Selecting from films with (001) faces that contain bromine by electron affinity

Among 9 films with (001) faces that contain bromine, we look for one whose electron affinity is 2.767 eV, allowing 0.100 eV. Each candidate's electron affinity is calculated in turn using PBEsol in GPAW.

The following table gives the band gap of every candidate, as found in earlier calculations.

| candidate | crystal structure | film | band gap (eV) |
|---|---|---|---|
| LiBr(001) | rock salt | 8.3 Å | 4.88 |
| CsBr(001) | rock salt | 14.4 Å | 4.27 |
| Rb2CaH3Br(001) | – | 15 Å, Br at the surface | 3.39 |
| RbK2Br3(001) | – | 10 Å, K at the surface | 4.22 |
| NaBr(001) | rock salt | 14.8 Å | 4.19 |
| KBrO4(001) | I4_1/a | 6.5 Å | 3.30 |
| NbSeBr(001) | F-43m | 10.3 Å | 0.19 |
| SiGe2Br(001) | – | 10 Å, H-capped, Br at the surface | 0.64 |
| Cs2RbBr3(001) | – | 10 Å, Cs at the surface | 4.27 |

Earlier results for films with (001) faces that contain bromine show that those with a larger band gap mostly have a smaller electron affinity, and we use this to guide the choice of the next candidate.

For the first candidate, NbSeBr(001), the calculation gives 4.414 eV. The result is too high, so we pick Rb2CaH3Br(001), which has a larger band gap of 3.39 eV. Its calculation gives 2.404 eV. On a straight line through the last two points, the target corresponds to a band gap of about 2.81 eV. We therefore take KBrO4(001), whose band gap of 3.30 eV is the closest left, and obtain 4.272 eV. After three runs, the search stops without finding the crystal it was meant to find. The rule behind the search and the values obtained so far place the wanted band gap between 3.30 eV and 3.39 eV, but no remaining candidate has a band gap in that range. Of the crystals computed, Rb2CaH3Br(001) came closest, with 2.404 eV.